### Choosing the biaxial strain in the (001) plane that gives Al2AsP (P-4m2) a target mean nearest-neighbour distance

The task: find the biaxial strain in the (001) plane at which Al2AsP (P-4m2) has a mean nearest-neighbour distance of 2.417 Å, give or take 0.001 Å. Each trial is an r2SCAN calculation run in VASP. The available settings are limited to -1, 0, +1 and +2 %.

At 0 %, the first calculation gives 2.400 Å. So far the result is too low. Here it helps that stretching a crystal usually moves its atoms apart. Following that, we move to +1 %, which gives 2.408 Å. A straight line through the last two runs reaches the target at about +2.1 %. The nearest available setting is +2 %, and it gives 2.417 Å. That is within the tolerance of the target, so no further runs are needed.